# Screening crystals of three elements for a target longitudinal speed of sound

In this protocol the longitudinal speed of sound of 13 crystals of three elements is calculated one crystal after the other with MACE-MPA-0 in MACE until one of them reaches 6.02 km/s within 0.20 km/s. The table below gives, for each candidate, the mean nearest-neighbour distance obtained in earlier calculations.

| candidate | mean nearest-neighbour distance (Å) |
|---|---|
| TiNbN2 (P4/mmm) | 2.17 |
| LuNbO4 (Pmc2_1) | 2.05 |
| Cu3Ag3Sn2 (P-6m2) | 2.81 |
| TiTaC2 (P4/mmm) | 2.19 |
| NbCr2N3 (Immm) | 2.05 |
| CsSe2O6 (Fd-3m) | 2.03 |
| TiNbP2 (Imm2) | 2.49 |
| NiCu2Ir (P3m1) | 2.54 |
| Pb6SeS5 (P-3m1) | 3.02 |
| CoIrRu2 (P-6m2) | 2.60 |
| NbWMo2 (P2/m) | 2.75 |
| NbPtSi (half-Heusler) | 2.59 |
| MgZrBi2 (R-3m) | 3.02 |

In earlier results for crystals of three elements, those with a larger mean nearest-neighbour distance have mostly shown a lower longitudinal speed of sound, and the selection of candidates relies on this.

We begin with TiTaC2, and the calculation gives 7.95 km/s.

This is too high, so the next candidate should have a larger mean nearest-neighbour distance. We choose CoIrRu2, whose mean nearest-neighbour distance is 2.60 Å, and obtain 6.27 km/s.

To bring the value down toward the target, a crystal with a larger mean nearest-neighbour distance is chosen next: Cu3Ag3Sn2, at 2.81 Å, which gives 3.43 km/s.

To raise the value toward the target, a crystal with a smaller mean nearest-neighbour distance is chosen next: NbWMo2, at 2.75 Å, which gives 6.14 km/s.

Since the value falls inside the tolerance, the search ends here with this crystal as the one sought.